### Lattice parameter c of AlFeO3 (R32) against pressure, aiming for a target value

This search looks for the pressure giving AlFeO3 (R32) a lattice parameter c of 13.3735 Å, with a tolerance of 0.0070 Å. Each run is a PET-OMat-S calculation in UPET 0.3.1. Only 0, 2, 4 and 6 GPa are on offer as run settings.

Starting at 2 GPa, the result is 13.4214 Å.

Current result too high. Physically, pressure usually shortens the lattice parameters. That points towards 6 GPa, which returns 13.3245 Å.

A straight line through the last two runs reaches the target at about 4.0 GPa. The nearest setting available is 4 GPa, which gives 13.3722 Å.

That is near enough to 13.3735 Å. Search finished after three runs.